We searched 12 films that contain phosphorus for one with an electron affinity of 3.391 eV, within 0.040 eV, computing the electron affinity of each candidate in turn with PBE+D3(BJ) in GPAW. All structures were relaxed with PBE before these calculations.

From earlier calculations, the candidates have the following values of band gap.

```
candidate          crystal structure                   film  band gap (eV)
Al5B5P2N8(11-20)                   –  7 Å, P at the surface            1.7
Al4SbAsP2(010)                    Cm                 10.1 Å            0.7
Ga2AsP(11-20)                    R3m                  8.0 Å            1.2
Al2GaP3(010)                      Cc                  5.8 Å            0.5
In2AsP(110)                    I-42d                  8.6 Å            1.0
GaIn2P3(100)                   I-4m2                  6.1 Å            0.5
AlB2AsP2(11-20)                 P3m1                  8.7 Å            0.5
GaInSbP(11-20)                  P3m1                  8.5 Å            1.0
In3As2P(11-20)                  P3m1                  4.3 Å            1.7
Al3GaAs3P(010)                    Cm                 10.0 Å            0.9
Ga2PN(11-20)                     R3m                  7.1 Å            1.0
Cd2Si2As3P(11-20)                  –  8 Å, P at the surface            0.4
```

In earlier results for films that contain phosphorus, the electron affinity was mostly smaller where the band gap was larger. The search uses this as a guide.

We started with Ga2PN(11-20), which gives 4.351 eV. Too high, so a larger band gap was needed next. In3As2P(11-20), with a band gap of 1.7 eV, yields 3.418 eV. The target, 3.391 eV, is thus matched within the tolerance, and the search ends with this crystal after two runs.